**Target volume per atom of WC (WC type): determination of the required pressure**

At which pressure does the volume per atom of WC (WC type) come to 10.149 Å³, within 0.009 Å³? This is answered by LDA calculations carried out in VASP 6.6.1. Calculations can be carried out only at 0, 2.5, 5 and 7.5 GPa.

At 0 GPa, a value of 10.203 Å³ is obtained.

It is known that pressure lowers the volume per atom. With the current value too high, 2.5 GPa was therefore chosen next, and 10.143 Å³ was obtained.

This is within the tolerance, and the search ends.